The aim is to find the strain along [001] under uniaxial stress at which TaNbO5 (Pmn2_1) has a minimum direct gap of 2.62 eV, to within 0.01 eV. Calculations were carried out with PBE in SIESTA 5.4.2. Runs can be carried out at 0, +1, +2 and +3 % and at no other settings.

The first run, at 0 %, gives 2.71 eV.

With the first run at the outermost setting and its value too high, only settings on the opposite side are left to consider. The next run, at +1 %, gives 2.63 eV.

The tolerance is satisfied with this run, which concludes the search after two runs.